The volume per atom of LiTa2HO6 (R3) is calculated at several values of pressure with MACE-MPA-0 in MACE 0.3.16, until it reaches 9.924 Å³ to within 0.050 Å³. Results can only be obtained for 0, 5, 10 and 20 GPa.

The first run, at 5 GPa, gives 9.668 Å³. At this stage the result is too low. It is known that pressure lowers the volume per atom, so the search moved to 0 GPa, which gave 9.939 Å³. As this is within the tolerance around the target, the search ends. By interpolation, a value of exactly 9.924 Å³ corresponds to about 0.28 GPa.